To find out which biaxial strain in the (0001) plane gives Ga8Se5S3 (P3m1) a minimum direct gap of 1.16 eV, within 0.02 eV, we carry out a series of LDA calculations in VASP 6.6.1. These calculations start from structures previously relaxed with r2SCAN+D3(BJ). Calculations are available only at the following settings: -1, -0.5, 0, +0.5 and +1 %.

The search opens with a run at 0 %, which gives 0.94 eV. That falls short of the target. To learn which direction helps, we make a second run at -0.5 %, which gives 1.05 eV. Following a straight line through the previous two results leads to about -1.00 %, so the next run is at -1 %. It gives 1.17 eV. This is close enough to 1.16 eV to end the search, which took three runs in total.